**Screening crystals that contain titanium by shear modulus**

Calculations with PET-OMAD-S in UPET are run on 9 crystals that contain titanium, one after the other, until one has a shear modulus of 46.99 GPa within 4.00 GPa.

The table below lists the formation energy of each candidate from earlier calculations.

| candidate | structure | formation energy (eV/atom) |
|---|---|---|
| HfTi3C4 | P-43m | -0.13 |
| TiZn3 | Cu3Au type | -0.22 |
| Ti2WMoSi8 | C222 | -0.58 |
| TiTaNb2 | Heusler | 0.02 |
| YTi3N4 | Pm-3m | -1.74 |
| Hf3Ti2WN6 | C2/m | -1.61 |
| TiNbGe4 | Amm2 | -0.41 |
| Zr2TiN3 | Immm | -1.92 |
| Ti2CdPb | I4/mmm | -0.02 |

For crystals that contain titanium, a higher formation energy mostly goes with a lower shear modulus. The choice of candidate follows this.

1. The search begins with TiTaNb2. The calculated shear modulus is 19.11 GPa.
2. The result falls short of the target. We move to TiNbGe4, with a lower formation energy of -0.41 eV/atom, and get 64.05 GPa.
3. From a straight line through the last two points, the target lies near a formation energy of -0.25 eV/atom. We take TiZn3, at -0.22 eV/atom, and get 49.04 GPa.

This is the crystal sought. The search ends after three runs.